A series of PBEsol calculations in the unnamed plane-wave code was undertaken to establish the pressure at which the volume per atom of Si5GeC4 (P3m1) lies within 0.06 Å³ of 11.84 Å³. The available settings are limited to 0, 4, 8 and 12 GPa, and calculations at intermediate values are not possible.

The initial run was made at 0 GPa and produced 12.32 Å³. Because pressure lowers the volume per atom, a value that is too high indicates which side of the range to pursue. The run at 8 GPa was chosen on that basis and yields 11.37 Å³.

A straight line through the last two runs reaches the target at about 4.0 GPa. The nearest available setting is 4 GPa, which gave 11.87 Å³. The search is therefore complete, having required three runs in total.

The following table records each of these runs in the sequence in which it was performed.

\begin{tabular}{lr}
\hline
pressure (GPa) & volume per atom (Å³) \\
\hline
0 & 12.32 \\
8 & 11.37 \\
4 & 11.87 \\
\hline
\end{tabular}